To find which of 14 crystals that contain germanium reaches a minimum direct gap of 2.568 eV within 0.070 eV, calculations with RPBE in GPAW 26.7.0 are made candidate by candidate. Before these calculations, the structures were relaxed with another method, rev-vdW-DF2.

Listed below is the mean atomic mass of every candidate, which is known in advance.

| candidate | mean atomic mass (u) |
|---|---|
| GeSnTeSe (Pm) | 99.48 |
| GeSnBi4Te8 (C2/m) | 146.29 |
| MgGeO2 (C2/m) | 32.23 |
| Ge2Sn3Se5S5 (P3m1) | 70.44 |
| GeSe (Pnma) | 75.80 |
| GePbO2 (Cm) | 77.96 |
| GePbSeS (Pmn2_1) | 97.72 |
| GeBiSbTe4 (Pm) | 130.54 |
| GeSnSeS (Pmn2_1) | 75.59 |
| GePbO2 (P4/nmm) | 77.96 |
| MgGeO2 (P4/nmm) | 32.23 |
| GeSnO2 (Cm) | 55.83 |
| GeSnBi4S8 (C2/m) | 91.70 |
| GeSnBi4Se8 (C2/m) | 118.50 |

Earlier results for crystals that contain germanium show that those with a higher mean atomic mass mostly have a smaller minimum direct gap, which guides the choice among these candidates. For GeSnO2, the first candidate, the result is 1.871 eV. Next, because the value is too low, comes MgGeO2 (C2/m), whose mean atomic mass of 32.23 u is lower. Its result is 2.580 eV. The crystal thus meets the target within the tolerance, and the search ended.